Search for a chosen mean nearest-neighbour distance among crystals of space group F-43m

Which of 11 crystals of space group F-43m has a mean nearest-neighbour distance of 2.6810 Å, within 0.0300 Å? The mean nearest-neighbour distance is calculated for one candidate at a time, with PBE in GPAW 26.7.0.

For all candidates, the mean atomic mass is known in advance. The values are as follows.

```
candidate,mean atomic mass (u)
ScTaMo4,102
TiTaNi4,77
ZnBe4Cu,27
RbSrLaMoO6,50
HfSi4GeN8,34
TiCu2Au,93
Al5AgSe8,62
AlCoCuIr,85
TiSiO4,23
Li2AuGe,71
ZnFeCoSi,52
```

Among crystals of space group F-43m, a higher mean atomic mass mostly goes with a larger mean nearest-neighbour distance, according to earlier results. The search made use of this.

The search starts with ZnFeCoSi. The result is 2.5053 Å. The result is too low. The next crystal, Al5AgSe8, has a higher mean atomic mass of 62 u. It yields 2.5079 Å. This falls short of the target. Li2AuGe is chosen next, since its mean atomic mass of 71 u is higher. The result is 2.7082 Å. The crystal meets the condition. The search took three runs.